How to screen films that contain yttrium for a target band gap

This search goes through 9 films that contain yttrium to find one with a band gap of 1.8 eV, within 0.1 eV. The band gap is calculated with r2SCAN in VASP, one candidate at a time.

From earlier calculations we already know the mean nearest-neighbour distance of each candidate. The table lists them.

```
candidate     crystal structure    film  mean nearest-neighbour distance (Å)
YOF(100)                 P4/nmm   9.5 Å                               2.2409
YWN3(001)                  C2/c   5.8 Å                               1.9372
YAuSn(110)         half-Heusler   9.4 Å                               2.8418
YScN2(010)                 C2/m   9.9 Å                               2.1630
YAl3Ni(010)                Pnma   4.0 Å                               2.5001
YSe(001)              rock salt   5.7 Å                               2.8827
YPtSb(110)         half-Heusler  13.8 Å                               2.7837
YScInN3(100)               C2/m   9.8 Å                               2.1593
KYS2(11-20)                R-3m   6.1 Å                               2.7756
```

Among films that contain yttrium, those with a larger mean nearest-neighbour distance have mostly shown a smaller band gap in earlier results. That rule guides the choice here. First on the list is YScN2(010), which gives a band gap of 1.0 eV. Because the result is too low, we choose YWN3(001), whose mean nearest-neighbour distance of 1.9372 Å is smaller. Its result is 2.0 eV. Because the result is too high, we choose YScInN3(100), whose mean nearest-neighbour distance of 2.1593 Å is larger. Its result is 1.1 eV. After three runs, it is time to take stock. The rule behind the search, together with the results we have, places the wanted mean nearest-neighbour distance between 1.9372 Å and 2.1593 Å. No candidate that is still untried lies in that range. Of everything computed, YWN3(001) came nearest, at 2.0 eV.